Screening crystals with the fcc structure by bulk modulus

There are 11 crystals with the fcc structure to choose from. We want one whose bulk modulus is 271 GPa, to within 8 GPa. The bulk modulus is calculated for each candidate in turn, with VASP at the PBE+rVV10L level.

The volume per atom of every candidate is already known from earlier calculations. Here they are.

| candidate | volume per atom (Å³) |
|---|---|
| Pt | 15.5 |
| Sn | 27.5 |
| Ag | 17.4 |
| Pd | 15.1 |
| Rh | 13.9 |
| Cu | 11.8 |
| Al | 16.4 |
| Co | 10.8 |
| Au | 17.7 |
| Fe | 10.4 |
| Ru | 13.7 |

Among crystals with the fcc structure, a larger volume per atom mostly goes with a lower bulk modulus. This comes from earlier results. It helps us pick the next candidate. The first candidate is Pt. Its bulk modulus comes out as 262 GPa. The result is below the target. The next candidate should have a smaller volume per atom. We take Rh, whose volume per atom is 13.9 Å³, and get 270 GPa. This crystal meets the target of 271 GPa within the tolerance. We stop here, after two runs.